Calculations with LDA in GPAW are used to find the pressure at which CdSe (wurtzite) has a band gap of 0.53 eV, within 0.01 eV. Runs are restricted to 0, 1, 2 and 4 GPa.

The search is started at 0 GPa, where 0.46 eV is obtained. The first run was made at one end of the available settings, and its value was too low. Only settings on one side remain, so 2 GPa was run next. It gave 0.53 eV. The tolerance is met, and the search is concluded after two runs.